Finding the biaxial strain in the (001) plane at which AlP (zinc blende) reaches a target mean nearest-neighbour distance

To find the biaxial strain in the (001) plane at which the mean nearest-neighbour distance of AlP (zinc blende) is 2.371 Å, within 0.001 Å, I ran a series of calculations with MACE-MPA-0 in MACE 0.3.16. Bear in mind that the calculations can be set up at -2, -1, 0, +1 and +2 % and at no other settings.

The first setting was 0 %, with a result of 2.377 Å. The value so far was too high, and since stretching a crystal usually moves its atoms apart, the next setting had to lie on the side that corrects this. I chose -2 %, which gave 2.364 Å. A linear estimate from the last two runs gives roughly -0.9 %, and since -1 % is the nearest available setting, I ran that and obtained 2.371 Å. Since this lies within the tolerance, the search was complete after three runs.